Here the question is which of 11 crystals that contain nitrogen reaches a minimum direct gap of 6.341 eV, within 0.200 eV. The candidates are calculated with SCAN in VASP, one at a time. Before these calculations, the structures had been relaxed with another method, PBEsol.

We start from the mean atomic mass, which is known for all candidates. It is listed here:

\begin{tabular}{lr}
\hline
candidate & mean atomic mass (u) \\
\hline
Na4BN2Cl (P4/mmm) & 20.8 \\
YAlGaN3 (Cm) & 37.9 \\
Sc3Al2N5 (R-3m) & 25.9 \\
ScAlGaN3 (I4mm) & 30.6 \\
ScGa2In3N6 (Cm) & 51.1 \\
AlN (rock salt) & 20.5 \\
Ge2SnN4 (Cc) & 45.7 \\
CsCNO (Pnma) & 43.7 \\
CrAlWN3 (R32) & 50.8 \\
Zr3Sn3N8 (Imm2) & 53.0 \\
Lu3InN4 (P4/mmm) & 87.0 \\
\hline
\end{tabular}

For crystals that contain nitrogen, a higher mean atomic mass has mostly gone together with a smaller minimum direct gap in earlier results. We use this to decide which candidate to try.

Our first choice is YAlGaN3, and its minimum direct gap turns out to be 2.917 eV.

That is too low, so the next candidate should have a lower mean atomic mass: Na4BN2Cl, at 20.8 u. It gives 1.319 eV.

The result for Na4BN2Cl moved away from the target, against the rule of thumb. So the mean atomic mass is not all that counts. The search continues. As the value falls short of the target, a crystal with a lower mean atomic mass is chosen next. This is AlN, at 20.5 u, and the result is 6.370 eV.

This crystal therefore meets the target, and the search stops after three runs.